Search over strain along [0001] under uniaxial stress for SiO2 (P3_221). Goal: volume per atom = 12.792 Å³ within 0.010 Å³. Runs: BKS, LAMMPS. Runs are available only at 0, +0.75, +1.5 and +2.25 %.

Start at 0 %. Result: 12.720 Å³.

+1.5 % was chosen next because stretching a crystal usually gives it more volume and the value so far is too low. It gives 12.861 Å³.

Estimate by straight line: +0.77 %. Next run at +0.75 %: 12.787 Å³.

The result is close enough to 12.792 Å³. Search ends.